In this section I try to find which of 13 crystals that contain germanium has a minimum direct gap of 5.3 eV to within 0.3 eV, calculating the minimum direct gap of one candidate after another with HISS in the unnamed code. Each candidate is listed below together with its mean atomic mass, which was known in advance.

| candidate | structure | mean atomic mass (u) |
|---|---|---|
| Ca6SiGeO2 | P4/mmm | 37 |
| Ba2GeO4 | I4/mmm | 59 |
| GePbP2 | I-42d | 85 |
| MgGeSb2 | I-42d | 85 |
| Hf2SiGeO8 | I-4m2 | 49 |
| HfMnIrGe | F-43m | 125 |
| IrGeP | Pmn2_1 | 99 |
| Zr2SiGeO8 | I-4m2 | 34 |
| SiGeSn2O8 | I-4m2 | 39 |
| MgBeGe2As4 | I-4 | 60 |
| GeS2 | I-42d | 46 |
| HfGeO4 | I4_1/a | 53 |
| MgGeAs2 | I-42d | 62 |

Previous results for crystals that contain germanium reveal a tendency for a higher mean atomic mass to accompany a smaller minimum direct gap, and the candidates were chosen with this in mind.

The first calculation was done for GePbP2, and the result is 0.6 eV. The value is below the target, so the search moves to a candidate with a lower mean atomic mass. This is SiGeSn2O8, whose mean atomic mass is 39 u, and it gives 5.2 eV. That is within the tolerance, which identifies this crystal as the one being searched for.